The question is this. At which biaxial strain in the (001) plane does the volume per atom of WMoO6 (Amm2) reach 14.42 Å³, within 0.03 Å³? Calculations with CHGNet 0.3.0 in the chgnet package will answer it. Only the settings -2, -1, 0, +1 and +2 % can be computed. Values between them are not available.

At -2 %, the starting point, the value is 14.28 Å³. So far the result is too low. It is known that stretching a crystal usually gives it more volume. The search therefore moves to -1 %. The value there is 14.44 Å³. With 14.44 Å³ at -1 %, the target is met. The search is finished after two runs. An interpolation between the runs places the exact value of 14.42 Å³ at about -1.12 %.